We look for the share of Pb replaced by Hg that brings the mean nearest-neighbour distance of PbF2 (fluorite) to 2.4284 Å, to within 0.0070 Å, with PBEsol calculations run in Quantum ESPRESSO. Calculations are limited to the settings 0, 25, 50, 75 and 100 %.

The run at 100 % comes first and returns 2.4017 Å. An extreme setting was tried first. Its result falls short of the target, which leaves settings on one side only. Next: 75 %, with 2.4248 Å. The result is close enough to 2.4284 Å, and the search ends here.